At which biaxial strain in the (001) plane does the strain normal to the plane of GdSn3 (Cu3Au type) come to 2.61 %, to within 0.30 %? We answer this question with PBEsol calculations in VASP 6.6.1. Calculations are available only at the following settings: -2, -1, +1 and +2 %.

At +1 %, the initial run gives -1.34 %. As the value found so far is too low and a crystal that is stretched in a plane usually gets thinner across it, the search continues with -2 %. The result at this setting is 2.76 %. The result is within the tolerance, so the target of 2.61 % is met and no further runs are needed. By interpolation between the runs, a value of precisely 2.61 % would be expected at about -1.89 %.